Calculations at the PET-MAD-S 1.6 level in UPET were used to locate the strain along [001] under uniaxial stress at which Ti2TaNbSi8 (Cm) attains a uniaxial stress of 0.82 GPa, to within 0.20 GPa. Runs can be carried out only at -1, -0.5, +0.5 and +1 %, with no intermediate settings.

The first run, at -1 %, gives -2.25 GPa. With the current value too low, the choice of the next setting follows from the fact that more stretching needs more tensile stress. Accordingly, -0.5 % is calculated next and yields -1.13 GPa. From a straight line through the last two points, the target should lie at roughly +0.37 %. The run at +0.5 %, the nearest setting available, yields 0.81 GPa. This agrees with the target of 0.82 GPa within the tolerance, and the search therefore ends here.